**Searching crystals of space group P3 that contain oxygen for a crystal with a target band gap**

The task was to identify, among 12 crystals of space group P3 that contain oxygen, a crystal with a band gap of 5.512 eV ± 0.100 eV. I calculated candidates one by one using r2SCAN in the unnamed plane-wave code.

The table below gives the mean nearest-neighbour distance of each candidate, taken from earlier calculations.

| candidate | mean nearest-neighbour distance (Å) |
|---|---|
| K4NbSbO6 | 2.17 |
| Na3S2O | 2.08 |
| AlGaI6O18 | 1.82 |
| K4TaSbO6 | 2.18 |
| Ba2Al3FeO8 | 1.91 |
| Ba2Al3GaO8 | 1.91 |
| Ba2Al3InO8 | 1.92 |
| Si3GeO8 | 1.62 |
| Na6SO5 | 1.95 |
| Ba2AlGa3O8 | 1.95 |
| Ba2GaFe3O8 | 1.99 |
| Ba2ScAl3O8 | 1.92 |

I guide the choice by a trend seen in earlier results for crystals of space group P3 that contain oxygen: those with a larger mean nearest-neighbour distance mostly have a smaller band gap.

I started with AlGaI6O18 and obtained 3.973 eV.

Since the value falls short of the target, I took Si3GeO8, whose mean nearest-neighbour distance is smaller at 1.62 Å. The result was 5.506 eV.

With this result inside the tolerance, I have found the crystal, after two runs.